The aim is to find, among 13 crystals that contain hafnium, a crystal whose formation energy is -1.712 eV/atom within 0.030 eV/atom. We use PBE+D3(BJ) in GPAW 26.7.0 and calculate one candidate at a time.

The mean nearest-neighbour distance of each candidate is known from previous calculations and is given in the table.

| candidate | structure | mean nearest-neighbour distance (Å) |
|---|---|---|
| Hf4Te3S5 | Pm | 2.616 |
| Hf4TeSe6S | Pm | 2.649 |
| ZrHf2Ti2S10 | C2 | 2.458 |
| HfPtTe4 | P2/m | 2.769 |
| Hf2TiSnS8 | Pm | 2.493 |
| HfSnSe2S2 | Cm | 2.582 |
| Hf3TiSe5S3 | P3m1 | 2.576 |
| HfPtSe2S2 | Pm | 2.483 |
| HfTiN2Cl2 | Pmm2 | 2.205 |
| HfTe2 | P6_3mc | 2.870 |
| Hf3Ti2Te10 | P-3m1 | 2.821 |
| HfPtSe2S2 | P-3m1 | 2.531 |
| HfTiTe2Se2 | Pm | 2.648 |

Earlier results for crystals that contain hafnium show that those with a larger mean nearest-neighbour distance mostly have a higher formation energy. This guides the choice of candidates.

Our first choice is ZrHf2Ti2S10, with a result of -1.573 eV/atom.

Since the value is too high, we move to HfTiN2Cl2, which has a smaller mean nearest-neighbour distance (2.205 Å). The result is -1.726 eV/atom.

This crystal meets the target of -1.712 eV/atom, so the search stops after two runs.